## Search over strain along [0001] under uniaxial stress for the target maximum zone-centre phonon frequency without LO shift of Al3Sb2As (P3m1)

At which strain along [0001] under uniaxial stress does the maximum zone-centre phonon frequency without LO shift of Al3Sb2As (P3m1) come to 364.0 cm⁻¹, within 1.0 cm⁻¹? Calculations with PBEsol in VASP answer this. Runs are available only at the following settings: -3, -1.5, 0, +1.5 and +3 %.

Starting at 0 %, the calculation gives 353.6 cm⁻¹. Too low. To establish the direction, the next run is at -1.5 %, which gives 359.0 cm⁻¹.

Drawing a straight line through the last two points puts the target near -2.9 %. The run at -3 %, the closest available setting, gives 363.7 cm⁻¹. This satisfies the tolerance, so no further runs are needed. Total: three runs.